**Finding a crystal with a wanted elastic constant C44 among crystals that contain nickel**

We search 11 crystals that contain nickel for an elastic constant C44 of 86.18 GPa, within 4.00 GPa. Candidates are calculated one by one with PET-OMat-S in UPET.

The volume per atom of every candidate is known from earlier calculations. The table lists them.

```
candidate	structure	volume per atom (Å³)
NiSnTe2	R-3m	24.3
Nb8AlNi2Si	P422	16.5
AlCoNiRu	F-43m	12.3
V3Ni2	I4/mmm	12.2
Ni3PtMo4	P4/mmm	13.7
Cs4MnNi3F12	R-3m	16.9
LuGa2Ni2	I4/mmm	15.9
Ta3Ni4	R-3	14.0
GaCd4Ni5	P4/m	14.7
CoNiSi2Ge2	R-3m	14.1
LaNi2PbS6	Fm-3m	19.0
```

In crystals that contain nickel, a larger volume per atom tends to come with a lower elastic constant C44. Earlier results show this, and it steers the next pick.

Ta3Ni4 is tried first. Its elastic constant C44 is 55.60 GPa.

Since the value is too low, the next candidate has a smaller volume per atom. That is V3Ni2, with 12.2 Å³. Its result is 82.72 GPa.

That matches the target of 86.18 GPa. The search ends here.